Which of the crystals of three elements has the wanted effective hole mass?

I have 11 crystals of three elements to choose from and want one with an effective hole mass of 3.2 mₑ, within 0.1 mₑ. The effective hole mass is calculated with PBE+D4 in CP2K, candidate by candidate. The geometries were fixed in advance by a relaxation with PBEsol, and these calculations used them as they were.

For each candidate, the minimum direct gap is known from earlier calculations and is given here.

```
candidate	structure	minimum direct gap (eV)
AlGa2N3	P6_3mc	2.51
GaIn5P6	P3m1	0.51
Al2Ga3P5	R3m	1.86
Al2Ga3As5	R3m	0.88
In3AsP2	I-4m2	0.32
RbLiSe2	P6_3/mmc	1.11
LiAlF4	Cmmm	7.58
Mg2HgTe3	P3m1	0.62
ZnGa2Se4	I-4	1.52
NaCuCl2	Amm2	1.03
GaBP2	P3m1	1.03
```

Among crystals of three elements, a larger minimum direct gap mostly goes with a larger effective hole mass, as earlier results show. This tells me which candidate to try. For GaIn5P6, the first crystal I calculate, the result is 0.1 mₑ. Too low, so the next candidate should have a larger minimum direct gap. I pick LiAlF4, with 7.58 eV, which gives 3.2 mₑ. So this is the crystal the search was after, and I stop here.